Here the candidates are 10 films with (110) faces, and the target is an electron affinity of 3.78 eV within 0.06 eV. We compute it with PBEsol in VASP 6.6.1 for one crystal at a time. The table below lists the band gap for each candidate, taken from earlier calculations.

```
candidate       crystal structure                    film  band gap (eV)
LaTaN2O(110)                 Fmmm                   5.6 Å            2.0
GaN(110)              zinc blende                   8.0 Å            1.5
Pb3SeS2(110)               I4/mmm                   9.0 Å            0.8
Mg2ZnSnO4(110)               I4mm                   6.5 Å            1.8
Ba2LiReO6(110)              Fm-3m                   5.7 Å            2.1
MgSnAs2(110)                I-42d                  10.8 Å            0.7
TlBr(110)               rock salt                  18.6 Å            2.1
SiO2(110)                  C222_1                   4.3 Å            5.5
BaTe(110)               rock salt                  14.8 Å            1.3
YSc4AlN6(110)                   –  9 Å, Al at the surface            0.2
```

For films with (110) faces, earlier results suggest a simple rule: a larger band gap usually means a smaller electron affinity. We let this rule steer the search.

Starting with LaTaN2O(110), we find an electron affinity of 2.10 eV. With the value too low, the next choice is MgSnAs2(110), which has a smaller band gap of 0.7 eV and gives 4.44 eV. From the last two results, a linear estimate gives a band gap of about 1.1 eV. Among the crystals not yet calculated, BaTe(110) is closest with 1.3 eV. Its result is 2.72 eV. A straight line through the last two results puts the target at a band gap of about 0.9 eV. Of the crystals left, Pb3SeS2(110) comes nearest (0.8 eV), and it gives 3.62 eV. After four runs, we can close the search without a hit. The results and the guiding rule place the wanted band gap between 0.7 eV and 0.8 eV, and no remaining candidate lies there. The nearest value we found belongs to Pb3SeS2(110), with 3.62 eV.